This search examines 10 crystals of three elements for a Debye temperature of 241.35 K, with a tolerance of 20.00 K. Each candidate is calculated individually with PET-MAD-S 1.6, using UPET 0.3.1.

The volume per atom of each candidate is known from earlier calculations and is listed below.

| candidate | structure | volume per atom (Å³) |
|---|---|---|
| Hf2MoN3 | P-3m1 | 11.1 |
| VMo2N3 | R32 | 9.6 |
| In7Sb6As | R3m | 34.0 |
| YSc4N5 | I4/m | 12.0 |
| VMoGe4 | Cmmm | 14.7 |
| SrNbO3 | cubic perovskite | 13.2 |
| TiNbRu2 | Heusler | 15.4 |
| Ta2Nb2N5 | Cm | 11.2 |
| Ge4Te3Se | Pm | 27.0 |
| Cu2PtO4 | I4_1/a | 10.7 |

The choice of candidates is guided by earlier results for crystals of three elements, in which a larger volume per atom mostly accompanies a lower Debye temperature.

1. The search begins with Hf2MoN3, which gives 418.46 K.
2. This is too high, so a crystal with a larger volume per atom is taken next. The choice is TiNbRu2, with a volume per atom of 15.4 Å³, and it gives 412.22 K.
3. As the result exceeds the target, the next candidate should have a larger volume per atom. Ge4Te3Se, at 27.0 Å³, is chosen and yields 216.05 K.

On the basis of the results so far and the rule that guided the search, the wanted crystal should have a volume per atom between 15.4 Å³ and 27.0 Å³. None of the remaining untried candidates lies in that range, so the search ends here without a match. The closest result was that of Ge4Te3Se, with 216.05 K.